## Matching a given bulk modulus among crystals of three elements

Calculations with PET-OMat-S in UPET are used to identify, among 14 crystals of three elements, a crystal with a bulk modulus of 216.29 GPa, within 8.00 GPa. Candidates are taken one at a time. The volume per atom of each candidate, known from earlier calculations, is listed in the following table.

| candidate | structure | volume per atom (Å³) |
|---|---|---|
| HfW4C5 | R-3m | 10.885 |
| SiSnC | Cm | 17.059 |
| Ge2Pb3Te5 | R-3m | 31.917 |
| MnFePd2 | I-4m2 | 14.427 |
| CrNiAs | Pmm2 | 13.528 |
| V2Ni9W | R3m | 11.461 |
| FeMo4S8 | F-43m | 18.021 |
| Si3GeO8 | C2 | 15.324 |
| NiRuSi2 | P4/mmm | 12.014 |
| CuPtIr | P3m1 | 14.131 |
| BaGa4Au3 | P4/mmm | 22.385 |
| Co2CuAg3 | P2/m | 14.718 |
| FeCoNi2 | R-3m | 10.999 |
| CoPd2Pt | P2/m | 14.455 |

Previous results for crystals of three elements show volume per atom and bulk modulus varying in opposite directions in most cases, those with a larger volume per atom having a lower bulk modulus. This was used to direct the search.

1. The first candidate is Ge2Pb3Te5, with a calculated bulk modulus of 43.77 GPa.
2. The result lies below the target, so BaGa4Au3, whose volume per atom is smaller at 22.385 Å³, is calculated next. It yields 60.89 GPa.
3. To raise the result, a candidate with a smaller volume per atom is selected: V2Ni9W (11.461 Å³), giving 214.60 GPa.

As the result lies within the tolerance, the search ended with this crystal.